At which biaxial strain in the (110) plane does the mean nearest-neighbour distance of Sr2ZrTiO6 (I4/m) reach 2.101 Å, within 0.003 Å? Calculations with rigid-ion Morse in LAMMPS 22 Jul 2025 are used to find it. No settings other than -3, -1.5, 0, +1.5 and +3 % can be run.

The search begins at 0 %, which gives 2.124 Å. Value too high. The correction follows from the fact that stretching a crystal usually moves its atoms apart, so -3 % is run next and gives 2.084 Å. A linear estimate from the last two runs puts the target near -1.7 %. The next run is at -1.5 %, the closest setting available, and gives 2.103 Å. This matches the target within tolerance. Three runs in total.

The runs are summarized below in the order in which they were performed.

```
strain (%),mean nearest-neighbour distance (Å)
0,2.124
-3,2.084
-1.5,2.103
```